**Which share of Te replaced by Se gives SnTe (rock salt) the wanted mean nearest-neighbour distance**

The mean nearest-neighbour distance of SnTe (rock salt) is to be brought to 3.02 Å (tolerance 0.01 Å) by varying the share of Te replaced by Se. Each run uses PET-MAD-S 1.6 in UPET. Only the following settings are open for runs: 0, 25, 50, 75 and 100 %.

The first calculation, at 75 %, yields 3.06 Å. With the value too high and only one run so far, the next run is at 50 %. It gives 3.11 Å. From a linear estimate through the last two points, the target lies at about 95 %. The nearest setting available is 100 %, which gives 3.02 Å. That meets the target 3.02 Å within tolerance. Search stopped after three runs.